Using GPAW 26.7.0 with r2SCAN, we calculate the mean nearest-neighbour distance of 12 crystals of space group P2/m, one at a time, looking for a value of 2.5757 Å within 0.0200 Å. The following table gives the known mean atomic mass for each candidate.

```
candidate    mean atomic mass (u)
NbW3Si8                      72.4
W3Mo5                       128.9
AlAg                         67.4
AlWMo2                      100.7
Y2ScInN4                     49.2
VW3Si8                       68.9
Sc2AlIn3N6                   45.4
TaW3Si8                      79.8
NiPdIrRuSi8                  56.9
Al2RhRu                      64.5
SnPb5Se6                    135.7
TaWMo2                      139.2
```

To guide the choice, we rely on earlier results for crystals of space group P2/m: where the mean atomic mass is higher, the mean nearest-neighbour distance is mostly larger as well. Our first candidate, SnPb5Se6, gives 3.0580 Å. Since the value is too high, we try Al2RhRu, whose mean atomic mass is lower at 64.5 u. The result is 2.5626 Å. Al2RhRu gives 2.5626 Å, which meets the target of 2.5757 Å. That completes the search after two runs.